Share of Mo replaced by W as a means of setting the transverse speed of sound of Mo (bcc)

At which share of Mo replaced by W does the transverse speed of sound of Mo (bcc) attain 3.09 km/s, within a tolerance of 0.03 km/s? This question is addressed by EAM calculations in LAMMPS. The available runs are restricted to settings of 0, 25, 50, 75 and 100 %.

The first run, at 0 %, gives 3.48 km/s. A result that is too high at the outermost setting leaves only one direction open. The subsequent run therefore used 50 %, for which the value was 3.07 km/s. This falls within the tolerance, and the search is accordingly concluded.